# Searching among crystals that contain magnesium for a crystal with a prescribed isotopically pure lattice thermal conductivity at 300 K

The aim of this numerical experiment is to find, among 13 crystals that contain magnesium, one whose isotopically pure lattice thermal conductivity at 300 K is 6.7 W/(m K) within 0.8 W/(m K). The isotopically pure lattice thermal conductivity at 300 K is calculated with PBEsol in VASP, one candidate at a time.

The following table lists the transverse speed of sound of each candidate, as known from earlier calculations.

\begin{tabular}{lr}
\hline
candidate & transverse speed of sound (km/s) \\
\hline
Mg3BeSe4 (P-43m) & 2.40 \\
Mg2Zn2TeS3 (P3m1) & 2.34 \\
MgZnSeS (R3m) & 2.45 \\
MgAlInO4 (R3m) & 3.72 \\
MgSnB2O6 (R-3) & 4.33 \\
MgZn5Se6 (Pmm2) & 2.28 \\
MgRh2O4 (spinel) & 2.83 \\
MgZn3O4 (Pm-3m) & 3.67 \\
Mg2Zn2CdSe5 (I-4m2) & 2.04 \\
LiMgSb (P6\_3mc) & 2.17 \\
MgS (rock salt) & 4.52 \\
MgCdTe2 (P3m1) & 1.60 \\
SrMg2Sb2 (P-3m1) & 2.52 \\
\hline
\end{tabular}

The choice of candidate follows a trend seen in earlier results for crystals that contain magnesium: where the transverse speed of sound is higher, the isotopically pure lattice thermal conductivity at 300 K is mostly higher as well. The search starts with MgRh2O4, whose isotopically pure lattice thermal conductivity at 300 K is calculated to be 45.8 W/(m K). Since the result lies above the target, we turn to a crystal with a lower transverse speed of sound, namely MgCdTe2 at 1.60 km/s. It gives 4.7 W/(m K). This is too low, so the next candidate should have a higher transverse speed of sound. We choose Mg2Zn2CdSe5, whose transverse speed of sound is 2.04 km/s, and obtain 6.8 W/(m K). That agrees with the target of 6.7 W/(m K) closely enough, so this is the crystal in question, and the search stops.